The aim is to establish the pressure for which the band gap of LiF (rock salt) lies within 0.070 eV of 14.385 eV. To this end, runs at several settings were made with G0W0@PBE in ABINIT 10.8.3. Before these calculations, the structures were relaxed with a different method, PBEsol. Calculations can be performed only at the following settings: 0, 3, 6 and 12 GPa.

At 3 GPa, the starting point, the result is 14.215 eV. This is too low. Since a single run does not show in which direction to proceed, a second run is made at 0 GPa. It gives 13.815 eV. The last step went in the wrong direction, so the next run is made on the other side, at 12 GPa. It gives 15.159 eV. Drawing a straight line through the two most recent results, one expects the target at roughly 5.1 GPa. At 6 GPa, the nearest setting to this, the value is 14.579 eV. The target of 14.385 eV lies between the results for the neighbouring settings 3 GPa and 6 GPa, but neither result is within the tolerance. The closer of the two is 3 GPa, with 14.215 eV. A straight line between the two results reaches the target at about 4.4 GPa.